Selecting a candidate by mean nearest-neighbour distance from crystals of space group Fm-3m

To find which of 9 crystals of space group Fm-3m reaches a mean nearest-neighbour distance of 2.63 Å (within 0.06 Å), candidates were run one by one with PET-OMAD-S in UPET. Each candidate's mean atomic mass is available beforehand, as listed here.

| candidate | mean atomic mass (u) |
|---|---|
| KW3 | 148 |
| Cs3Sb | 130 |
| NaSbF6 | 32 |
| Nb3Mo | 94 |
| Rb2WCl6 | 63 |
| Ba2TiNbO6 | 51 |
| K3Sb | 60 |
| Rb3Sb | 95 |
| K2SnCl6 | 46 |

As earlier results for crystals of space group Fm-3m show, a higher mean atomic mass usually means a larger mean nearest-neighbour distance. Candidates are chosen with this in mind. Starting with NaSbF6 gives a mean nearest-neighbour distance of 1.96 Å. With the result too low, the search moves to Rb2WCl6, whose mean atomic mass is 63 u, a higher value. It yields 2.61 Å. That matches the target of 2.63 Å, and the search ends after two runs.